# Setting the strain along [1-100] under uniaxial stress to hit a target uniaxial stress for In6SbAs4P (R3)

The uniaxial stress of In6SbAs4P (R3) should come to -0.65 GPa, within 0.06 GPa. I searched for the strain along [1-100] under uniaxial stress that does this, using PBE in Quantum ESPRESSO 7.5. Keep in mind that the settings are limited to -1, -0.5, +0.5 and +1 %.

The starting point was -0.5 %, which gave -0.30 GPa. We are too high at this point. It is known that more stretching needs more tensile stress. That points to -1 %, which gives -0.63 GPa. This lies within the tolerance of the target. The search took two runs.